**Searching crystals of space group Cmcm that contain fluorine for a target formation energy**

The aim is to find, among 14 crystals of space group Cmcm that contain fluorine, one with a formation energy of −1.9995 eV/atom to within 0.0500 eV/atom. Each candidate was calculated in turn with PBE in VASP.

Each candidate's mean atomic mass, already known, is given below.

| candidate | mean atomic mass (u) |
|---|---|
| AlF3 | 20.99 |
| LiMgF3 | 17.65 |
| NaFeF3 | 27.17 |
| NaCoF3 | 27.78 |
| CuBF4 | 25.06 |
| AgBF4 | 32.45 |
| LiBF4 | 15.62 |
| NaCrF3 | 26.40 |
| Cd2SnF6 | 50.84 |
| CaLiF3 | 20.80 |
| LiZnF3 | 25.86 |
| Li2AgF5 | 27.09 |
| NaBF4 | 18.30 |
| Li2AuF5 | 38.23 |

For crystals of space group Cmcm that contain fluorine, earlier results show that a higher mean atomic mass mostly goes with a higher formation energy. The choice of candidate follows this.

For LiZnF3, the first candidate, the formation energy is −2.4978 eV/atom. Since the value falls short, we chose AgBF4, with a higher mean atomic mass of 32.45 u, and obtained −2.2905 eV/atom. From the last two runs, a linear estimate points to a mean atomic mass of about 41.70 u. Li2AuF5, with 38.23 u, is closest among the rest and yields −1.9797 eV/atom. This is the crystal sought, so the search ends here.